Finding the thickness of a film with (010) faces that gives MgZnO2 (Pmc2_1) a desired minimum direct gap

We next determine the thickness of a film with (010) faces that gives MgZnO2 (Pmc2_1) a minimum direct gap of 3.474 eV, within 0.009 eV, through a series of HSE06@PBE calculations in GPAW 26.7.0. The crystal structures had been relaxed with r2SCAN before these calculations. Runs are available at 5.6, 11.2, 16.8 and 22.4 Å and at no other settings.

Our first calculation was done at 5.6 Å. It yields 3.804 eV.

Because the first run was already at a limit of the range and came out too high, the remaining choices all fall on one side. 16.8 Å was next in line and produced 3.471 eV. This is close enough to 3.474 eV to satisfy the tolerance, and the search stops at this point.